The aim is to identify one of 16 gallium vacancies with a defect formation energy of 7.4 eV, accurate to 0.3 eV, and SevenNet-0+D3(BJ) calculations in SevenNet are carried out candidate by candidate. The table below lists the outward shift of the neighbours of each candidate, taken from earlier calculations.

```
candidate    crystal structure                                                                                      defect  mean outward shift of neighbours (Å)
Ga3In2P3S3                Pmm2                                          Ga vacancy (next to 3 P and 1 S), cell of 32 atoms                                  -0.4
Mg3AlGaO6                  R3m                                                                Ga vacancy, cell of 43 atoms                                   0.3
GaSb               zinc blende                                                                Ga vacancy, cell of 31 atoms                                  -0.3
AlGa2InAsP3                 Pm                                                  Ga vacancy (next to 4 P), cell of 31 atoms                                  -0.3
Ga2TeSe                  P-6m2                                        Ga vacancy (next to 1 Ga and 3 Se), cell of 31 atoms                                  -0.5
GaInAsP                    R3m                                                                Ga vacancy, cell of 27 atoms                                  -0.3
GaIn3Se4                  P3m1                                                                Ga vacancy, cell of 31 atoms                                  -0.5
Al2GaInN4                   Cm                                                  Ga vacancy (site 1 of 2), cell of 31 atoms                                   0.2
Al5Ga3Sb4P4                R3m                                                  Ga vacancy (site 2 of 3), cell of 47 atoms                                  -0.4
GaIn2N3                   P3m1                                                  Ga vacancy (site 1 of 2), cell of 35 atoms                                   0.4
AlGaPN                    P3m1  Ga vacancy (next to 1 N and 3 P), −1% biaxial strain in the (0001) plane, cell of 31 atoms                                  -0.2
AlGaInAs3                 Imm2                                                                Ga vacancy, cell of 29 atoms                                  -0.3
Ga5Sb2As3                  R3m                                                  Ga vacancy (site 5 of 5), cell of 29 atoms                                  -0.3
AlGa2N3                  I-4m2                                                                Ga vacancy, cell of 29 atoms                                   0.1
AlGaSbAs                   R3m                                                                Ga vacancy, cell of 27 atoms                                  -0.3
Sc2AlGaN4                  I-4                                                                Ga vacancy, cell of 31 atoms                                   0.3
```

Among gallium vacancies, earlier results indicate that a larger outward shift of the neighbours mostly goes together with a higher defect formation energy, which served as a guide in selecting the next candidate. Beginning with the Ga vacancy in Ga2TeSe, one obtains a defect formation energy of 1.8 eV. The value lies below the target, which points to a candidate whose outward shift of the neighbours is larger. For the Ga vacancy in Al2GaInN4, with 0.2 Å, the result is 7.5 eV. The crystal thus satisfies the requirement, and the search concluded after two runs.